We look for the pressure at which CdS (wurtzite) has a lattice parameter c of 6.674 Å, within 0.010 Å. The runs use Stillinger-Weber in LAMMPS 22 Jul 2025. Calculations exist for 0, 2, 4 and 6 GPa and for no other settings.

Starting at 0 GPa yields 6.738 Å. The value so far is too high. Since pressure usually shortens the lattice parameters, the next setting is 2 GPa. It gives 6.668 Å. That is close enough to 6.674 Å. The search stops after two runs.